## Maximum zone-centre vibration frequency of C (diamond) as a function of share of C replaced by Ge

For C (diamond), which share of C replaced by Ge gives a maximum zone-centre vibration frequency of 1288.5 cm⁻¹? Within 20.0 cm⁻¹ is close enough. Calculations with LDA in GPAW will tell. Runs are only possible at 0, 12.5, 50, 87.5 and 100 %.

A first calculation at 87.5 % gives 515.3 cm⁻¹. That is too low. A second point is needed to see the trend. At 50 % the value is 775.2 cm⁻¹. The value moved towards the target but did not reach it. So we carry on to 0 %. It gives 1328.1 cm⁻¹. The runs at 0 % and 50 % lie on either side of the target. A run at 12.5 %, in between, gives 1238.2 cm⁻¹. Settings 0 % and 12.5 % sit next to each other. Their results lie either side of 1288.5 cm⁻¹. Neither falls within the tolerance. The best available is 0 %, at 1328.1 cm⁻¹. Drawing a line between the two results gives about 6 %.